Tuning the volume per atom of NbWSi4 (Amm2) by varying the biaxial strain in the (010) plane

The task is to find the biaxial strain in the (010) plane that gives NbWSi4 (Amm2) a volume per atom of 14.608 Å³ within 0.020 Å³. Each run is a PBE calculation in GPAW. Runs are restricted to the following settings: 0, +0.75, +1.5 and +2.25 %.

I started at 0 %, which gives 14.483 Å³.

So far the value is too low. The next setting follows from the fact that stretching a crystal usually gives it more volume, which points to +1.5 %. Its result is 14.709 Å³.

Drawing a straight line through the last two results gives roughly +0.83 %. The next run is at +0.75 %, the nearest available setting, and gives 14.599 Å³.

That meets the target within the tolerance, and the search ends there.

For reference, this is the full list of runs, in the sequence they were carried out:

<table>
<tr><th>strain (%)</th><th>volume per atom (Å³)</th></tr>
<tr><td>0</td><td>14.483</td></tr>
<tr><td>1.5</td><td>14.709</td></tr>
<tr><td>0.75</td><td>14.599</td></tr>
</table>